Adjusting the strain along [010] under uniaxial stress to set the volume per atom of Pb2SO5 (C2/m)

In this section, the strain along [010] under uniaxial stress was sought at which the volume per atom of Pb2SO5 (C2/m) reached 16.545 Å³ to within 0.010 Å³. The runs were made with PBE in the unnamed code. Only the settings -3, -2, -1 and 0 % were open to calculation.

A first run was made at 0 %. It gave 16.642 Å³. The current result was too high. As stretching a crystal usually gives it more volume, the setting was moved to -2 %, where the value came out at 16.455 Å³.

A linear estimate from the last two runs placed the target near -1.0 %. The run was made at the nearest available setting, -1 %, and gave 16.547 Å³. Since the value was within the tolerance, the search concluded, having required three runs in all.